**The mean nearest-neighbour distance of Sr2TiRuO6 (P4/mmm) as a function of biaxial strain in the (110) plane**

The question for Sr2TiRuO6 (P4/mmm) is at which biaxial strain in the (110) plane its mean nearest-neighbour distance reaches 2.097 Å, within 0.002 Å. We answer it with CHGNet 0.3.0 calculations in the chgnet package. It is worth keeping in mind that the runs are limited to a fixed set of settings, namely -3, -2, -1 and 0 %.

The search begins at -2 %, where the value is 2.109 Å.

Our current result is too high. We know from physics that stretching a crystal usually moves its atoms apart. This points to -3 % as the next setting, and the calculation gives 2.097 Å.

The result therefore meets the target of 2.097 Å within the tolerance, and we end the search.